The question is which of 11 crystals that contain cobalt has a volume per atom of 11.62 Å³, within 0.30 Å³. The volume per atom is calculated for one candidate at a time with PBE in VASP.

For each candidate, the known mean atomic mass is given in the following table.

| candidate | mean atomic mass (u) |
|---|---|
| Co2SiGe (Pmma) | 54.65 |
| Lu2Co21B6 (Fm-3m) | 56.98 |
| Er2Co7B3 (P6/mmm) | 64.96 |
| CoNiSi2Bi2 (R3m) | 98.63 |
| Sm8Ga3Co (P6_3mc) | 122.58 |
| SmMnCo3B (P6/mmm) | 65.48 |
| TiCoAs (Pnma) | 60.57 |
| Co3IrRu3 (P3m1) | 96.03 |
| TiCo3Ir3Mo (Pm) | 112.16 |
| CoAsP (Pbca) | 54.94 |
| CoAg (WC type) | 83.40 |

In crystals that contain cobalt, the mean atomic mass and volume per atom have tended to move together in earlier results: a higher mean atomic mass mostly means a larger volume per atom. That guides the search.

I started with CoAg, whose volume per atom comes out as 14.63 Å³.

Too high, so the next choice is Er2Co7B3, whose mean atomic mass is lower at 64.96 u. The result is 11.46 Å³.

With this result the crystal counts as a match for 11.62 Å³, and no further candidates need to be checked.